Finding the biaxial strain in the (010) plane at which BaTiO3 (Amm2) reaches a target effective electron mass

For BaTiO3 (Amm2), the biaxial strain in the (010) plane giving an effective electron mass of 0.946 mₑ within 0.004 mₑ is located with GLLB-SC calculations in GPAW 26.7.0. Structural relaxation was carried out beforehand with PBEsol. Computations were restricted to -1.5, -0.75, 0, +0.75 and +1.5 %.

The first run, at 0 %, gives 0.882 mₑ. This is too low, and one run does not show which way to go, so a second run is made at +0.75 %. It gives 0.909 mₑ. From a straight line through the last two results, the target lies at about +1.78 %. We run at +1.5 %, the nearest setting available, and obtain 0.943 mₑ. This is within tolerance of the target, and the search ends.